We want to find, among 8 crystals that contain aluminium, one with a mean nearest-neighbour distance of 2.2965 Å, give or take 0.0100 Å. I calculate the mean nearest-neighbour distance with MACE-MPA-0+D3(BJ) in MACE 0.3.16 for one candidate after the other.

The table below gives the known mean atomic mass of each candidate.

```
candidate	structure	mean atomic mass (u)
AlSb	zinc blende	74.37
AlCuBr4	C2/m	68.36
Al8Te3Se3S2	P3m1	56.23
Al2GaSbAs2	Cm	65.88
AlGa2Sb3	Imm2	88.62
Zn2Al3GaO8	Cm	29.24
AlGa5As6	C222	68.76
AlInBAs2P	C222_1	55.57
```

For crystals that contain aluminium, earlier results suggest that the mean atomic mass and the mean nearest-neighbour distance mostly rise together: a higher mean atomic mass tends to mean a larger mean nearest-neighbour distance. I chose the candidates with this in mind.

Starting with AlSb, the result was 2.6585 Å. The value is too high, so the next choice was AlInBAs2P, whose mean atomic mass is lower at 55.57 u. It came out at 2.2934 Å. Since that is close enough to 2.2965 Å, this crystal is the one the search was meant to find, and the search ends after two runs.